Biaxial strain in the (10-10) plane and the mean nearest-neighbour distance of SiGe (P6_3mc)

For SiGe (P6_3mc), we look for the biaxial strain in the (10-10) plane at which the mean nearest-neighbour distance equals 2.3611 Å within a tolerance of 0.0006 Å. The answer is found by running LDA calculations in CP2K 2026.2 at several settings. Because runs are possible only at -0.5, 0, +0.5 and +1 %, any setting outside this list lies beyond what the data set can address.

The first run, at 0 %, gives 2.3690 Å.
The result up to here was too high. Given that stretching a crystal usually moves its atoms apart, the appropriate next setting was -0.5 %, and it gave 2.3612 Å.
This is within the tolerance of the target, so the search ended here after two runs.